Solution: a crystal among crystals of three elements with a set mean nearest-neighbour distance

We search 12 crystals of three elements for a mean nearest-neighbour distance of 1.95 Å, allowing 0.03 Å. The candidates are calculated one after another with MACE-MPA-0, using MACE. The mean atomic mass of every candidate is already known and is listed below.

| candidate | mean atomic mass (u) |
|---|---|
| NbAlN2 (P-3m1) | 37.0 |
| In2AsP (Ima2) | 83.9 |
| YIn3N4 (Cmmm) | 61.2 |
| FeNi2Pt (Imma) | 92.1 |
| CoNi6Pd (P4/mmm) | 64.7 |
| ZrSiC2 (P6_3mc) | 35.8 |
| Gd3SbC (Pm-3m) | 121.1 |
| CaCu2O2 (I4_1/amd) | 39.8 |
| PbZrO3 (Pnma) | 69.3 |
| MoSbN (P4/nmm) | 77.2 |
| ZnPt5As (P4/mmm) | 159.4 |
| FeCo2Pd5 (Pm) | 88.2 |

For crystals of three elements, earlier results show that mean atomic mass and mean nearest-neighbour distance mostly rise together: a higher mean atomic mass usually means a larger mean nearest-neighbour distance. The choice follows from this.

We begin with In2AsP. Its mean nearest-neighbour distance comes out as 2.61 Å. The result is above the target. We therefore turn to a crystal with a lower mean atomic mass, namely NbAlN2 (37.0 u), and obtain 2.10 Å. This is too high, so the next candidate should have a lower mean atomic mass: ZrSiC2, with 35.8 u. It gives 1.97 Å. No further crystals need to be checked, since this one is within the tolerance of the target.